This section shows how the biaxial strain in the (0001) plane needed for a mean nearest-neighbour distance of 1.921 Å in MgGeO3 (R32) can be found by calculation. We accept a deviation of 0.002 Å and use rigid-ion Morse in LAMMPS. In the present case, a calculation can be run at -2.4, -1.2, 0, +1.2 and +2.4 % only.

To begin with, we try 0 %, and the result is 1.912 Å. The value so far is too low. We know that stretching a crystal usually moves its atoms apart, so the next setting to try is +1.2 %. It gives 1.920 Å. The value agrees with the target of 1.921 Å within the tolerance, which concludes the search after two runs.